## A search over biaxial strain in the (001) plane for a chosen volume per atom of Al3Ni (Pmmm)

To find the biaxial strain in the (001) plane at which Al3Ni (Pmmm) had a volume per atom of 13.869 Å³, within 0.020 Å³, a series of r2SCAN calculations was run in VASP 6.6.1. Runs were possible at -1.6, -0.8, 0, +0.8 and +1.6 % and at no intermediate or further settings.

The first value obtained, at 0 %, was 13.746 Å³. The value so far was too low. Since stretching a crystal usually gives it more volume, the next run used +0.8 %, which gave 13.818 Å³. Drawing a straight line through the last two results placed the target near +1.37 %. The closest setting available was +1.6 %, and it gave 13.911 Å³. For +0.8 % and +1.6 %, two neighbouring settings, the results enclosed the target of 13.869 Å³ without either coming within the tolerance. I therefore recorded +1.6 % as the closest, with 13.911 Å³. Along a straight line between the two results, the target was reached at about +1.24 %.